# Searching among crystals of space group P-4m2 for a given elastic constant C11

There are 9 crystals of space group P-4m2 to choose from. We want one whose elastic constant C11 is 121.9 GPa, within 4.0 GPa, and we calculate one candidate at a time with r2SCAN in GPAW.

We start from values found in earlier calculations. The following table gives the volume per atom for each candidate.

```
candidate,volume per atom (Å³)
TlCuS2,22.34
CsKMgS2,30.53
Ga2SbAs,25.73
CsKMgTe2,41.88
Al3CuAs2Se2,22.33
Al4As3P,22.32
CsKMgSe2,34.26
SiPb3,35.44
HgZnTe2,31.77
```

Among crystals of space group P-4m2, a larger volume per atom has mostly gone with a lower elastic constant C11 in earlier results. This helps us decide which candidate to try.

The first candidate is HgZnTe2, which gives 73.7 GPa. The value is below the target. We therefore choose Ga2SbAs, which has a smaller volume per atom of 25.73 Å³, and obtain 122.2 GPa. This crystal meets the target of 121.9 GPa. The search took two runs.